**A crystal with a target band gap among crystals that contain sulfur**

The question is which of 14 crystals that contain sulfur has a band gap within 0.07 eV of 2.23 eV. Calculations with PBEsol in GPAW are made for one candidate after another. Earlier calculations provide the volume per atom of the candidates. The following table summarises them.

| candidate | volume per atom (Å³) |
|---|---|
| Ag2AuAsS4 (P-42m) | 21.947 |
| Cs2S (P6_3/mmc) | 36.388 |
| MoGeS4 (Imma) | 19.367 |
| Sr3GeS (P3m1) | 33.936 |
| RhMoS2O2 (Cmmm) | 13.994 |
| FeSeS (P2/m) | 14.633 |
| Au2HgSnSe3S (Cm) | 25.941 |
| GeSn2Te2S (P3m1) | 26.797 |
| MgZn3Se2S2 (Fmm2) | 21.592 |
| LiTi2S4 (spinel) | 18.094 |
| MgZn3S4 (Pm-3m) | 16.202 |
| Cd4SnS6 (Cc) | 24.084 |
| Ga4TeSe2S3 (P1) | 23.956 |
| Cd2PbS3 (Cc) | 26.942 |

Within crystals that contain sulfur, earlier results show a trend. Those whose volume per atom is larger mostly have a band gap that is larger. This trend guides which candidate is taken next.

Beginning with LiTi2S4, the calculated band gap is 0.00 eV. Being below the target, this calls for a candidate with a larger volume per atom. Cs2S, at 36.388 Å³, gives 2.19 eV. This crystal is therefore the one that was sought.